# The density of AlN (zinc blende) as a function of share of Al replaced by In

The aim is to find the share of Al replaced by In at which the density of AlN (zinc blende) reaches 5.74 g/cm³, within 0.10 g/cm³. This is determined by a series of optB88-vdW calculations in SIESTA 5.4.2. Within this study, a crystal can be evaluated at 0, 25, 50, 75 and 100 % only.

A first calculation is made at 100 % and returns 6.50 g/cm³.

The first run used the extreme setting, and the value it gave is too high. Only settings on one side of the range remain, so 50 % is tried next. It gives 5.31 g/cm³.

A straight line through the last two results reaches the target at about 68 %. The nearest available setting, 75 %, gives 6.01 g/cm³.

The settings 50 % and 75 % are neighbours, and the target of 5.74 g/cm³ lies between their results, but neither result is within the tolerance. The closer of the two is 75 %, with 6.01 g/cm³. A linear interpolation between them reaches the target at about 65 %.